Which of 14 point defects in crystals that contain germanium has a substitution energy of -0.586 eV, within 0.100 eV? To find out, I calculated the substitution energy of the candidates one at a time with PET-MAD-S 1.6 in UPET 0.3.1. The table below lists the change in volume per atom of each candidate, as known from earlier calculations.

| candidate | crystal structure | defect | change in volume (%) |
|---|---|---|---|
| SiGeSn2 | P3m1 | Ga-doped, cell of 32 atoms | 0.163 |
| Si5Ge3 | R3m | Bi-doped, cell of 32 atoms | 2.309 |
| V3Ge | Pm-3n | In-doped, cell of 32 atoms | 1.813 |
| MoSiGe | I4mm | Re-doped, cell of 27 atoms | -0.305 |
| Li2GePbS4 | I-42m | Al-doped, cell of 32 atoms | 0.846 |
| Ni3IrSi3Ge | Pm | Ga-doped, cell of 32 atoms | 0.490 |
| Si7Ge3 | C2 | In-doped, cell of 30 atoms | 1.757 |
| Ge2Sb2Te5 | Cm | Pb-doped, cell of 36 atoms | 0.684 |
| Ge | P6_3/mmc | P-doped, cell of 32 atoms | -0.154 |
| Si3Ge4Sn | Amm2 | Ga-doped, −2% biaxial strain in the (001) plane, cell of 32 atoms | -0.972 |
| Si3Ge5Sn2 | I-4m2 | Al-doped, cell of 30 atoms | 0.679 |
| SiGeSn2O8 | Imm2 | In-doped, cell of 48 atoms | 0.944 |
| Ni3Pd3Si2Ge | P-6 | As-doped, cell of 27 atoms | 1.171 |
| Sc2AgGeN4 | P-6m2 | Mo-doped, cell of 32 atoms | 0.757 |

Earlier results for point defects in crystals that contain germanium show that those with a larger change in volume per atom mostly have a higher substitution energy. I used this to guide the choice of candidates. Starting with Re-doped MoSiGe, I obtained a substitution energy of 0.539 eV. This value is too high. A smaller change in volume per atom was called for, so I chose Ga-doped Si3Ge4Sn, at -0.972 %, which gave -0.615 eV. At -0.615 eV, Ga-doped Si3Ge4Sn meets the target of -0.586 eV, and no further runs were needed after two runs.